Which value of the pressure brings Ni4SiGe3 (Pm) to the wanted lattice parameter b

The question was what pressure brings the lattice parameter b of Ni4SiGe3 (Pm) to 3.404 Å, give or take 0.001 Å. I searched for the answer with PET-OMAD-S in UPET 0.3.1. Any run I do has to be at one of 0, 1.5, 3 and 6 GPa, as no other settings are possible.

I started at 0 GPa and got 3.420 Å.

The value so far was too high. Since pressure usually shortens the lattice parameters, I knew which side to go to, and the next run at 1.5 GPa gave 3.412 Å.

From a linear estimate based on the last two results, the target should lie near 3.0 GPa. I ran the closest available setting, 3 GPa, and got 3.404 Å.

This meets the target of 3.404 Å within the tolerance, and I ended the search after three runs.

The table below collects the runs described above, in the order in which I made them.

\begin{tabular}{lr}
\hline
pressure (GPa) & b (Å) \\
\hline
0 & 3.420 \\
1.5 & 3.412 \\
3 & 3.404 \\
\hline
\end{tabular}